Question: at what share of Os replaced by Fe is the density of In3Os (P4_2/mnm) equal to 9.3 g/cm³, within 0.1 g/cm³? Method: r2SCAN calculations with VASP 6.6.1. Keep in mind that runs can be done at 0, 25, 50 and 100 % and nowhere in between.

We start at 0 % and get 9.7 g/cm³.

The first result, taken at an end of the range, was too high. That leaves settings on one side only, so we go on with 25 %, which yields 9.3 g/cm³.

This meets the target within the tolerance, and the search ends.